# Finding the biaxial strain in the (0001) plane that gives Al4TeSe2S (P3m1) a target band gap

The task was to determine at which biaxial strain in the (0001) plane Al4TeSe2S (P3m1) has a band gap of 2.17 eV to within 0.03 eV. I answered it with PBE0 runs in PySCF 2.15.1. All structures used here had first been relaxed with PBE+D3(BJ). The available settings are limited to -1.5, -0.75, 0, +0.75 and +1.5 %, and I have no runs at any other value.

I began with a run at 0 %, which gave 2.02 eV.

The value is below the target. To find the direction, I tried +1.5 %, which gave 2.29 eV.

The linear estimate from the two latest runs is +0.83 %. Taking the nearest setting, +0.75 %, I obtained 2.16 eV.

The result lies within the tolerance of the target, so no further runs are needed.